The aim is to find the biaxial strain in the (001) plane at which MgZn3O4 (Pmm2) has a volume per atom of 11.805 Å³, to within 0.007 Å³. Each run uses SCAN in VASP. Calculations are available only at -1.5, -0.75, 0, +0.75 and +1.5 %.

The search begins at +1.5 %, which gives 11.832 Å³. The current result is too high, and stretching a crystal usually gives it more volume. This points to +0.75 % as the next setting. The run there gives 11.809 Å³. The target was 11.805 Å³. This result is within the tolerance, so no further run is needed.